**Screening gold-doped crystals for a target substitution energy**

Among 12 gold-doped crystals, one with a substitution energy of 2.442 eV, within 0.100 eV, was sought. Candidates were calculated one after another with r2SCAN, using the unnamed code.

Values of distance to the site's neighbours from earlier calculations were available for all candidates and are given below.

| candidate | crystal structure | defect | mean distance to neighbours (Å) |
|---|---|---|---|
| In | I4/mmm | Au-doped, cell of 32 atoms | 3.2329 |
| Cu4Pd | C2/m | Au-doped, cell of 30 atoms | 2.6229 |
| MgSiO3 | R-3 | Au-doped, cell of 70 atoms | 2.2513 |
| ZnCu2SiSe4 | I-4 | Au-doped, cell of 32 atoms | 2.5542 |
| CdSe | zinc blende | Au-doped, cell of 32 atoms | 2.5914 |
| LiPd2Sn | Heusler | Au-doped, cell of 32 atoms | 2.7763 |
| Cu2ZnSnSe4 | I-42m | Au-doped, cell of 32 atoms | 2.5768 |
| ZnIn2SnAs4 | I-42m | Au-doped, cell of 32 atoms | 2.5268 |
| Co2PdPtSi4 | Pm | Au-doped, cell of 32 atoms | 2.6287 |
| InAg3 | Cu3Au type | Au-doped, cell of 32 atoms | 2.9631 |
| Ti2AlPt2P | R3m | Au-doped, cell of 24 atoms | 2.6326 |
| Cu3Pd | Cu3Au type | Au-doped, cell of 32 atoms | 2.6232 |

The search was guided by a trend seen earlier for gold-doped crystals: where the distance to the site's neighbours was larger, the substitution energy was mostly lower. The first candidate was Au-doped MgSiO3, whose substitution energy came out as 8.938 eV. Since the value exceeded the target, the next candidate was Au-doped InAg3, with a larger distance to the site's neighbours of 2.9631 Å. Its result was -0.288 eV. The straight line through the last two points reached the target at a distance to the site's neighbours near 2.7525 Å. The next candidate was therefore Au-doped LiPd2Sn, whose distance to the site's neighbours is 2.7763 Å. It gave 1.058 eV. Taking a linear estimate through the two latest results, the target corresponded to a distance to the site's neighbours of about 2.5842 Å. Au-doped CdSe came nearest with 2.5914 Å and gave 2.504 eV. The search ended here, since this was the crystal that had been sought.